For VTl3Se4 (I-43m), the share of Se replaced by S is sought at which the volume per atom equals 27.88 Å³ to within 0.10 Å³. The runs are done with PBEsol in GPAW 26.7.0. Runs are available only at 0, 25, 50, 75 and 100 %.

At 25 %, the first result is 27.34 Å³.

Too low, but the direction is not yet known, so the next run is at 0 %. It gives 27.91 Å³.

This is within the tolerance. The search ends after two runs.

By interpolation, the value of exactly 27.88 Å³ corresponds to about 1.3 %.